# A wanted electron affinity among films with (100) faces that contain selenium

An electron affinity of 4.755 eV is wanted, within 0.060 eV. The candidates are 15 films with (100) faces that contain selenium. Each is calculated in turn, with PBEsol in GPAW 26.7.0.

Earlier calculations give the following values of band gap for the candidates.

| candidate | crystal structure | film | band gap (eV) |
|---|---|---|---|
| MgCd2Se3(100) | I-4m2 | 8.6 Å | 1.71 |
| Bi2SeO2(100) | I4/mmm | 7.7 Å | 1.40 |
| MgCdSe2(100) | Pmn2_1 | 8.5 Å | 2.00 |
| ZnHg2Te2Se(100) | Imm2 | 4.4 Å | 1.29 |
| Cd2SeS(100) | Pmn2_1 | 6.3 Å | 1.60 |
| Zn2SeS(100) | Pmn2_1 | 7.8 Å | 2.42 |
| SrAlGaSe4(100) | P4/nbm | 3.8 Å | 2.45 |
| ZnHgSe2(100) | Pna2_1 | 14.3 Å | 0.73 |
| MgHg2SeS2(100) | I-4m2 | 8.4 Å | 1.07 |
| Te2Se(100) | C2 | 10.8 Å | 0.59 |
| Pb4TeSe2S(100) | C2/m | 14.2 Å | 0.97 |
| GaCu2BSe4(100) | I-4 | 10.8 Å | 0.23 |
| Zn3SeS2(100) | Imm2 | 3.9 Å | 2.69 |
| NaCuSe(100) | P4/nmm | 8.1 Å | 0.25 |
| Mg3Se2S(100) | I-4m2 | 6.2 Å | 2.62 |

Among films with (100) faces that contain selenium, a larger band gap has mostly been found together with a smaller electron affinity. The choice of candidates is guided by this. First, MgCdSe2(100) is calculated. The result is 4.042 eV. The result is too low. A smaller band gap is therefore sought. MgHg2SeS2(100) is chosen (1.07 eV), and it gives 4.591 eV. A straight line through the last two results puts the target at a band gap of about 0.79 eV. Of the crystals left, ZnHgSe2(100) comes nearest, with 0.73 eV. It gives 4.746 eV. This is the crystal that was looked for, and the search ends.